Which of 11 crystals of space group P3m1 has a minimum direct gap of 1.43 eV, within 0.07 eV? We compute the minimum direct gap one candidate at a time with LDA in CP2K. The known mean atomic mass of each candidate:

```
candidate   mean atomic mass (u)
Sc2InN3                     41.1
Si3GeO8                     23.7
Cd6SeS5                     76.1
Al3In2BN6                   33.8
Zn6SeS5                     52.6
Al8Se7S                     50.0
Zn3HgSe2S2                  77.3
Ga8Se7S                     71.4
Zn5HgS6                     60.0
Zn2TeS                      72.6
In8Se7S                     94.0
```

Earlier results for crystals of space group P3m1 show that those with a higher mean atomic mass mostly have a smaller minimum direct gap, which guides the choice.

The search begins with Zn2TeS, at 0.17 eV.

Below the target, hence Zn6SeS5 next, whose mean atomic mass of 52.6 u is lower. Result: 1.56 eV.

Too high. Next is Zn5HgS6, with the higher mean atomic mass of 60.0 u, giving 0.91 eV.

After three runs, the search stops without a find. Going by the results and the search rule, the mean atomic mass should be between 52.6 u and 60.0 u, and none of the remaining candidates has a value in that range. The closest was Zn6SeS5, with 1.56 eV.